We have 11 crystals that contain tantalum and want one whose Debye temperature is 617.4 K, plus or minus 20.0 K. One candidate at a time, we calculate it with PET-OMAD-S in UPET 0.3.1.

Earlier calculations give us the volume per atom for each candidate. They are collected here:

| candidate | structure | volume per atom (Å³) |
|---|---|---|
| TaSiC2 | P6_3mc | 12.2 |
| TaW | Fd-3m | 16.5 |
| TiTaNbAl9 | Cm | 15.6 |
| Ta2Nb3VC6 | C2/m | 10.7 |
| TaNbSb2 | P1 | 20.7 |
| TaMo3N4 | P2/m | 10.0 |
| Ta3Nb | P2/m | 17.6 |
| TiTaN2 | P-3m1 | 10.1 |
| Ta3Nb3P2N4 | P1 | 12.4 |
| TiTa2WSi4Ge4 | C222 | 14.7 |
| TaGe2Sn | P3m1 | 26.4 |

Among crystals that contain tantalum, a larger volume per atom has mostly gone with a lower Debye temperature in earlier results, so we can use the volume per atom as a guide.

We start with TaW, and its Debye temperature comes out at 252.4 K. We're under the target, so the next candidate should have a smaller volume per atom. TaMo3N4 has 10.0 Å³, and it comes out at 661.2 K. Using a straight line through the two latest results, we'd want a volume per atom of about 10.7 Å³. Among those left, Ta2Nb3VC6 is nearest at 10.7 Å³, and its result is 593.9 K. The result is below the target, so we pick a crystal with a smaller volume per atom, namely TiTaN2 at 10.1 Å³, and get 606.4 K. That is within the tolerance, so this crystal is the one we were looking for, found after four runs.